Looking for the pressure that puts the band gap of RuO4 (C2/c) at 2.084 eV to within 0.020 eV, using rev-vdW-DF2 calculations in VASP. The available settings are limited to 0, 2, 4 and 6 GPa, and the answer must be sought among these.

Run 1 at 0 GPa gives 2.331 eV.

Since the first run already used an extreme setting and its value was too high, the search can only move one way. 2 GPa is next and gives 2.190 eV.

A straight line through the last two runs hits the target at about 3.5 GPa. The nearest available setting is 4 GPa, which gives 2.092 eV.

This falls within the tolerance of the target, and the search ends after three runs.